For Ga5InP6 (Cm), the biaxial strain in the (001) plane giving a density of 3.80 g/cm³, to within 0.01 g/cm³, was sought through a series of calculations with GFN1-xTB in tblite. Only the settings -1.5, 0, +1.5 and +3 % were open to calculation.

At 0 %, the starting point, the result was 3.92 g/cm³. The value so far was too high. Since stretching a crystal usually lowers its density, the next run used +3 %, which gave 3.80 g/cm³. The result lay within the tolerance around the target of 3.80 g/cm³, so no further run was made.